**A search over biaxial strain in the (001) plane for a chosen density of AlBN2 (P-4m2)**

This search concerned the biaxial strain in the (001) plane needed for AlBN2 (P-4m2) to reach a density of 3.548 g/cm³, within 0.009 g/cm³. The density was calculated with LDA, using CP2K. Runs were possible at -3.6, -2.4, -1.2 and 0 % and at no intermediate or further settings.

The first value obtained, at 0 %, was 3.485 g/cm³. The result up to this point had been too low. As stretching a crystal usually lowers its density, -1.2 % lay on the side that should correct this, and it gave 3.544 g/cm³. That value was close enough to 3.548 g/cm³, and no further runs were made. In total the search took two runs.